### Screening crystals that contain gallium by formation energy

Which of 10 crystals that contain gallium comes to a formation energy of -1.6800 eV/atom, give or take 0.0600 eV/atom? To find out, r2SCAN calculations in the unnamed code are run for one candidate at a time.

For each candidate the volume per atom is already known from earlier calculations, and these values are collected in the following table.

```
candidate           volume per atom (Å³)
AlGa2Sb3 (P3m1)                    29.04
AlGa3Bi2As2 (Cmm2)                 27.16
Cr4AlGa (P4/nmm)                   12.30
Sc3GaN4 (Fmmm)                     10.96
AlGaInN3 (P6_3mc)                  12.40
AlGa2AsN2 (Imm2)                   14.25
GaIn2Sb3 (I-4m2)                   33.04
AlGa3As2P2 (P-1)                   21.87
AlGaIn2O6 (Pm)                     11.18
GaIn3P4 (P-43m)                    24.29
```

Earlier results for crystals that contain gallium point to a tendency for the formation energy to be higher when the volume per atom is larger, and the search makes use of this.

The search opens with Cr4AlGa, for which the result is 0.0789 eV/atom.

To bring the result down, a crystal with a smaller volume per atom is needed, and Sc3GaN4, with a volume per atom of 10.96 Å³, gives -1.6413 eV/atom.

The value is close enough to the target of -1.6800 eV/atom, so the search ends with this crystal.